The aim is to identify the strain along [11-20] under uniaxial stress for which the mean nearest-neighbour distance of BN (P6_3/mmc) equals 1.4336 Å to within 0.0008 Å. This is addressed by calculations with Quantum ESPRESSO at the rev-vdW-DF2 level. The set of settings for which runs are possible is limited to -2, -1, 0, +1 and +2 %.

The search is started at 0 %, which yields 1.4501 Å. Because stretching a crystal usually moves its atoms apart, and the current value is too high, the search was moved to -2 %. There, 1.4341 Å was obtained. The result therefore agrees with the target of 1.4336 Å within the tolerance, so no further runs were made. In total, two runs were required.